**Finding a crystal with a chosen bulk modulus among crystals of two elements**

We have 15 crystals of two elements and want one whose bulk modulus is 207.7 GPa, give or take 8.0 GPa. We calculate the bulk modulus for one candidate after another with PET-MAD-S 1.6 in UPET.

From earlier calculations we already have the volume per atom of each candidate, and we put them in a table.

| candidate | volume per atom (Å³) |
|---|---|
| Al3Ag (Cu3Au type) | 16.09 |
| RuSe2 (Pnnm) | 18.41 |
| TaMo2 (Fmmm) | 16.40 |
| NbMo3 (Cmmm) | 16.28 |
| OsS2 (Pa-3) | 14.96 |
| TaW7 (P-4m2) | 16.42 |
| TaNb6 (I4/mmm) | 18.22 |
| NbIr3 (Cu3Au type) | 14.84 |
| Ba5Al9 (R-3m) | 27.75 |
| NaIn3 (Cu3Au type) | 25.12 |
| TlI (rock salt) | 43.61 |
| LiSc (CsCl type) | 21.21 |
| MoO3 (ReO3 type) | 13.63 |
| GeSe (R3m) | 23.57 |
| GeO2 (P3_121) | 13.68 |

If we look at earlier results for crystals of two elements, a larger volume per atom mostly comes with a lower bulk modulus. We choose the next candidate with that in mind.

1. We begin with GeO2 and get 38.9 GPa.
2. Too low. We move to a smaller volume per atom and take MoO3, whose volume per atom is 13.63 Å³. It gives 211.1 GPa.

So this is the crystal we are looking for, and we stop after two runs.